Here's a search for the biaxial strain in the (100) plane at which In2CdSe4 (I-4) has a density of 5.11 g/cm³ (tolerance 0.01 g/cm³). All runs are PBE, done in Quantum ESPRESSO. Keep in mind that runs are only possible at 0, +1.2, +2.4 and +3.6 %, so the answer has to be one of those settings.

First run: 0 %, giving 5.16 g/cm³.

The current value is too high, and stretching a crystal usually lowers its density. That makes +1.2 % the sensible next step. It gave 5.11 g/cm³.

Good enough, as it's inside the tolerance, and the search ends there.